Question: what share of Sc replaced by In gives ScN (rock salt) a shear modulus of 141 GPa, within 3 GPa? Runs at several settings with PBEsol in Quantum ESPRESSO answer it. Only the following settings can be run: 0, 25, 50, 75 and 100 %.

At 0 % the result is 168 GPa. First run: extreme setting, value too high. Only the settings on one side remain, so 50 % comes next. Result: 121 GPa. Drawing a straight line through the last two points puts the target near 29 %. We run at 25 %, the closest setting, and get 140 GPa. The result falls within the tolerance. No further runs are needed.